The search looked for an electron affinity of 2.30 eV, within 0.09 eV, among 9 films with (11-20) faces. Each candidate was calculated in turn in the unnamed code at the HSE06 level. Structural relaxation had been done beforehand with r2SCAN.

The following table lists the band gap of every candidate, as obtained in earlier calculations.

```
candidate,crystal structure,film,band gap (eV)
GaInAs2(11-20),R3m,8.3 Å,1.7
ScGaCu2O4(11-20),P-3m1,6.2 Å,2.4
Ga3InSb2As2(11-20),P3m1,10.7 Å,1.2
NaCoO2(11-20),R-3m,10.1 Å,2.5
CuSiAsS(11-20),R3m,7.5 Å,1.2
GaAlN2(11-20),R3m,7.8 Å,3.1
MnNiF6(11-20),R-3,12.4 Å,0.5
SrCaCu2P2(11-20),P-3m1,8.0 Å,1.3
Al3GaP2N2(11-20),P3m1,8.7 Å,1.9
```

In earlier results for films with (11-20) faces, those with a larger band gap tended to have a smaller electron affinity. Candidates were chosen with this in mind.

The first candidate was ScGaCu2O4(11-20), whose electron affinity came out as 2.70 eV. To bring the value down, NaCoO2(11-20) was calculated next, its band gap being 2.5 eV and thus larger. The result was 2.36 eV. With this result the crystal sought was found, and no further candidates were calculated.